### Finding the biaxial strain in the (010) plane that gives Sr2HfTiO6 (Amm2) the wanted mean nearest-neighbour distance

At which biaxial strain in the (010) plane does the mean nearest-neighbour distance of Sr2HfTiO6 (Amm2) reach 2.0818 Å, within 0.0007 Å? Calculations with SevenNet-0 in SevenNet are used to find out. Only the settings -2.4, -1.6, -0.8 and 0 % can be computed.

At 0 %, the starting point, the result is 2.0903 Å.

The value so far is too high. Since stretching a crystal usually moves its atoms apart, the next setting is -0.8 %. It gives 2.0868 Å.

A straight line through the last two runs reaches the target at about -1.94 %. The nearest available setting is -1.6 %, which gives 2.0820 Å.

This meets the tolerance. The search is complete.